We wish to know the strain along the line at right angles to a shortest lattice vector under uniaxial stress at which the film height of Sc2Te2Se (single layer) comes to 6.71 Å, give or take 0.01 Å. Calculations with PBEsol, carried out in GPAW 26.7.0, will settle the question. The calculations can be carried out only at the following settings: -2.4, -1.2, 0, +1.2 and +2.4 %.

At -1.2 % the calculation gives 6.67 Å. The result falls short of the target, and one run gives no sense of direction, so the next trial is at +1.2 %. It returns 6.61 Å. From a linear estimate, about -2.8 % should hit the target. The closest available setting is -2.4 %, and its result is 6.70 Å. The value is now close enough to 6.71 Å, and no further runs are needed.